### Search among crystals of space group Pmm2 for a target minimum direct gap

Among 16 crystals of space group Pmm2, which one has a minimum direct gap of 1.2 eV, within 0.1 eV? r2SCAN calculations in the unnamed plane-wave code are run for one candidate at a time. Earlier calculations give the formation energy of each candidate:

\begin{tabular}{lr}
\hline
candidate & formation energy (eV/atom) \\
\hline
Ca2TaBiO6 & -2.57 \\
TaAlPb2O6 & -2.42 \\
BaSrTiSnO6 & -2.94 \\
CdPbSeS & -0.58 \\
ZrHf2GeO8 & -3.10 \\
Ga3InSbP3 & -0.35 \\
W3SeO12 & -1.72 \\
W3TeO12 & -1.93 \\
Al3In3Sb5As & -0.27 \\
AlGa3As3P & -0.52 \\
HfSnPb2O6 & -2.16 \\
BaSrZr2O6 & -3.57 \\
Ga2In2AsP3 & -0.41 \\
Zr3TiSe8 & -1.38 \\
Cs2Cd2Br3Cl3 & -1.69 \\
Ga2SbAs & -0.31 \\
\hline
\end{tabular}

For crystals of space group Pmm2, earlier results indicate that the minimum direct gap is mostly smaller where the formation energy is higher. The search uses this to decide which candidate to try.

1. Run 1 is Ga2In2AsP3. Its minimum direct gap comes out as 1.0 eV.
2. This is too low. The next candidate is CdPbSeS, whose formation energy is lower, at -0.58 eV/atom. It gives 1.6 eV.
3. The result is above the target. AlGa3As3P has a higher formation energy (-0.52 eV/atom) and is tried next. It gives 1.5 eV.

The search ended without a match after three runs. The results so far and the search rule place the wanted formation energy between -0.52 eV/atom and -0.41 eV/atom. None of the untried candidates falls in that range. The closest result was that of Ga2In2AsP3, with 1.0 eV.